Finding the share of In replaced by Al that gives InAs (zinc blende) its wanted density

At which share of In replaced by Al does the density of InAs (zinc blende) reach 4.319 g/cm³, within 0.090 g/cm³? Calculations with PBEsol in Quantum ESPRESSO answer this. The available runs use 0, 25, 50, 75 and 100 %, and nothing lies in between.

We start at 0 % and obtain 5.581 g/cm³. The search starts at the end of the available range, but the value there is too high. As a result, every remaining candidate lies on one side, and 25 % comes next. It yields 5.215 g/cm³.

From a straight line through the last two points, the target lies at about 86 %. The nearest setting, 75 %, gives 4.271 g/cm³. The run at 75 % gives 4.271 g/cm³, which meets the target of 4.319 g/cm³. The search takes three runs.